This section searches 13 crystals that contain zinc for a crystal with a formation energy of -0.5994 eV/atom, allowing a deviation of 0.0800 eV/atom. Calculations with MACE-MPA-0 in MACE are carried out for one candidate after another.

The table below lists the mean nearest-neighbour distance of each candidate, taken from earlier calculations.

\begin{tabular}{lrr}
\hline
candidate & structure & mean nearest-neighbour distance (Å) \\
\hline
Zn2Sn3O8 & C2/m & 2.058 \\
Li6ZnCd & R-3m & 2.798 \\
MgZnAl3GaO8 & R3m & 1.947 \\
ZnSiBi2O6 & R3 & 1.955 \\
ZnSiPb & P6\_3/mmc & 2.951 \\
Zn2CdCuO4 & Pm & 2.013 \\
CaZnCd2O4 & Amm2 & 2.109 \\
La2Zn3Pt3 & Amm2 & 2.734 \\
ZnAg & CsCl type & 2.755 \\
Zn2GaNiSb2 & P-4m2 & 2.630 \\
Mg2Zn2CdO5 & Cm & 2.014 \\
Zn2AgBiO4 & Pmc2\_1 & 2.089 \\
Sc6ZnInC2 & P4/mmm & 2.436 \\
\hline
\end{tabular}

Among crystals that contain zinc, a larger mean nearest-neighbour distance has mostly gone with a higher formation energy in earlier results, and the search makes use of this. The calculation for ZnAg, the first candidate, gives -0.0483 eV/atom. The result lies above the target, so the search turns to Sc6ZnInC2, whose mean nearest-neighbour distance of 2.436 Å is smaller. Its calculated value is -0.5881 eV/atom. Since this result is within the tolerance of the target value, the search among the candidates is complete.